This search looked for the biaxial strain in the (001) plane at which Al3GaSb2As2 (Fmm2) had a density of 4.301 g/cm³, within 0.004 g/cm³. All runs used MACE-MPA-0 in MACE 0.3.16. Runs were limited to -0.8, 0, +0.8 and +1.6 %, and the answer was sought among these settings only.

Starting at 0 %, the calculation returned 4.269 g/cm³.

So far the value had been too low. It is established that stretching a crystal usually lowers its density, so −0.8 % was chosen for the next run, and it gave 4.301 g/cm³. This was close enough to the target, and we stopped the search at that point.